## Finding the pressure at which Li13Sn5 (P-3m1) reaches a target lattice parameter a

Question: what pressure gives Li13Sn5 (P-3m1) a lattice parameter a of 4.5416 Å, within 0.0100 Å? The runs below use WC as implemented in SIESTA. The settings I can compute are limited to 0, 3, 6 and 9 GPa.

At 0 GPa, the result is 4.6672 Å. So far the result is too high. Because pressure usually shortens the lattice parameters, the next run used 3 GPa. It gives 4.5416 Å. This result lies within the tolerance of the target, and I stop after two runs.